## Biaxial strain in the (10-10) plane as a control on the density of ZrHf3N4 (R-3m)

My aim in this section is to find the biaxial strain in the (10-10) plane at which ZrHf3N4 (R-3m) attains a density of 11.89 g/cm³, to within 0.02 g/cm³. The calculations were done with PBE, using VASP 6.6.1. Calculations are available only at the following settings: 0, +1, +2 and +3 %.

The first run, at 0 %, gives 12.03 g/cm³. It is known that stretching a crystal usually lowers its density. With the current value too high, this points me towards +2 %, where the result is 11.73 g/cm³.

Drawing a straight line through the two most recent points, I expect the target at about +0.9 %. The nearest setting I can use is +1 %, giving 11.88 g/cm³. The result falls within the tolerance, and three runs were enough to reach it.

The following table gathers the runs described above in the order in which they were made.

```
strain (%),density (g/cm³)
0,12.03
2,11.73
1,11.88
```